### Locating a target band gap among crystals that contain magnesium

Among 10 crystals that contain magnesium, one with a band gap of 3.03 eV, within 0.10 eV, is sought. The band gap is calculated for one candidate after another with HSE06@PBE in GPAW 26.7.0. Relaxation of the structures had been carried out beforehand with PBE+D3(BJ).

Each candidate is listed below with its mean atomic mass, known in advance.

\begin{tabular}{lr}
\hline
candidate & mean atomic mass (u) \\
\hline
MgZnBr4 (C2/m) & 68.2 \\
MgH2O2 (P-3m1) & 11.7 \\
MgAu2SiS4 (Pmn2\_1) & 71.8 \\
Mg2PbI3Br3 (Pm) & 97.4 \\
Mg2Br3Cl (Cm) & 54.0 \\
MgCl2 (fluorite) & 31.7 \\
MgI2 (R-3m) & 92.7 \\
MgCdSn2O4 (Pm) & 54.8 \\
Mg4Pb2I11Br (Pm) & 110.4 \\
MgZnI2Br2 (Pmm2) & 83.9 \\
\hline
\end{tabular}

It is known from earlier results for crystals that contain magnesium that the band gap is mostly smaller when the mean atomic mass is higher. The search is directed accordingly.

1. As the first candidate, MgZnBr4 is calculated, and its band gap comes out as 4.53 eV.
2. The value lies above the target. The next candidate, Mg2PbI3Br3, has a higher mean atomic mass (97.4 u) and yields 2.97 eV.

This crystal is therefore the one sought, and the search is ended.